Setting the minimum direct gap of NaMgAs (P4/nmm) by varying the pressure

Which pressure gives NaMgAs (P4/nmm) a minimum direct gap of 0.98 eV, allowing 0.01 eV? The answer comes from calculations with PBE, run in CP2K. Runs can only be done at 0, 0.5, 1 and 2 GPa. Nothing in between is available.

At 0.5 GPa, the first calculation yields 0.94 eV. The value is below the target. To find the direction, a second run is made at 1 GPa, giving 0.98 eV. That is close enough to the target of 0.98 eV, so the search stops here after two runs.